The task was to set the biaxial strain in the (100) plane so that SnO2 (rutile) had a density of 6.89 g/cm³, within 0.01 g/cm³. Calculations with PBEsol in Quantum ESPRESSO answered it. The answer had to come from runs at -1, 0, +1 and +2 %. Those were the only settings allowed.

We started at +1 %. The result was 6.80 g/cm³.

Stretching a crystal usually lowers its density. The value so far was too low, so this fixed the side to search. We ran -1 % and obtained 6.89 g/cm³. The target was 6.89 g/cm³, and this result fell within the tolerance. The search ended.